In search of the right pressure: the mean nearest-neighbour distance of HfTiNb2O8 (Pm)

At which pressure does the mean nearest-neighbour distance of HfTiNb2O8 (Pm) come to 1.9842 Å, within 0.0010 Å? I tried to answer this with PET-MAD-S 1.6 calculations in UPET 0.3.1. Only the following settings could be computed: 0, 2, 4 and 8 GPa.

I began with 0 GPa, which gives 1.9895 Å. So far the value was too high. It is well established that pressure usually brings the atoms closer together, so the next setting to try was 4 GPa, and it gave 1.9786 Å. The linear estimate from the last two runs is about 1.9 GPa. The nearest setting I can use is 2 GPa, which gives 1.9841 Å. That result lies within the tolerance, so three runs were all it took.

The following table collects each of the runs mentioned so far, from first to last.

| pressure (GPa) | mean nearest-neighbour distance (Å) |
|---|---|
| 0 | 1.9895 |
| 4 | 1.9786 |
| 2 | 1.9841 |